# Finding a specified density among crystals that contain oxygen

The question is which of 11 crystals that contain oxygen has a density of 5.5 g/cm³, within 0.1 g/cm³. We calculate the density for one candidate at a time, with SevenNet-l3i5 in SevenNet 0.13.0.

Each candidate is listed below with its mean atomic mass, which is known in advance.

```
candidate,mean atomic mass (u)
ZrO2 (C2/m),41.07
CaTa2Bi2O9 (I4/mmm),68.85
Nb6PbO16 (Amm2),44.37
NbVO4 (P-4m2),34.64
LaCrO3 (Pnma),47.78
Zr2HfTiO8 (P-4m2),44.73
TiMnO3 (R-3),30.16
Mg3CdO4 (Cm),31.17
HfSiGe2O8 (P2/m),39.99
GaCuO2 (Cmmm),41.32
YAlO3 (R32),32.78
```

Earlier results for crystals that contain oxygen show that those with a higher mean atomic mass mostly have a higher density. This guides the choice of the next candidate. Run 1: CaTa2Bi2O9, which gives 8.3 g/cm³. The value exceeds the target. A candidate with a lower mean atomic mass is Zr2HfTiO8 (44.73 u), and its result is 6.6 g/cm³. We are above the target and go to a lower mean atomic mass: the calculation for NbVO4, with a mean atomic mass of 34.64 u, yields 5.5 g/cm³. That meets the target of 5.5 g/cm³, so the search stops with this crystal.